Calculations with r2SCAN, run in GPAW 26.7.0, were set up to find the share of Sb replaced by Bi at which the density of B4SbAsP2 (Pmm2) reached 4.61 g/cm³, give or take 0.06 g/cm³. Only a fixed set of settings was available for the simulations: 0, 33.3, 66.7 and 100 %.

At 100 %, the starting point, the result was 5.75 g/cm³.

An extreme setting opened the search and produced a value above the target. The next step therefore went the only way left, to 33.3 %, where the result was 5.00 g/cm³.

The result moved toward the target without reaching it, so the search continued to 0 %, which gave 4.61 g/cm³.

At 0 %, with 4.61 g/cm³, the target of 4.61 g/cm³ was met. The search took three runs.

All of these runs are collected in the following table, in the order they were carried out.

| share replaced (%) | density (g/cm³) |
|---|---|
| 100 | 5.75 |
| 33.3 | 5.00 |
| 0 | 4.61 |